Here's a search for the biaxial strain in the (0001) plane at which LiRh (WC type) has a maximum zone-centre phonon frequency without LO shift of 447.69 cm⁻¹ (tolerance 0.50 cm⁻¹). All runs are PBEsol, done in VASP 6.6.1. We can only run at -3, -2, -1 and 0 %, which means the closest match among those is the best we can report.

At 0 %, the first calculation comes out at 437.23 cm⁻¹. That first value was too low, and because it came from the setting at the edge of the range, there's just one direction left to try. -1 % came next and gave 440.42 cm⁻¹. From the last two runs, a linear estimate gives about -3.3 %. The next run is at -3 %, the closest setting available, and it gives 447.70 cm⁻¹. Good enough, as it's inside the tolerance, and the search ends there.